## Required biaxial strain in its plane for a target ionisation energy in Hf2TiSnS8 (single layer)

We need the biaxial strain in its plane that brings the ionisation energy of Hf2TiSnS8 (single layer) to 6.33 eV, within 0.01 eV. Runs are made with PBE in GPAW. Before these calculations, the structures were relaxed with PBEsol. We can run at 0, +0.8, +1.6 and +3.2 % and at no other setting.

At 0 %, the first calculation gives 6.26 eV.
The first run used a setting at the end of the range. Its result was too low. Only settings on one side remain. The next run uses +0.8 %. It gives 6.33 eV.
This is within the tolerance. The search ends after two runs.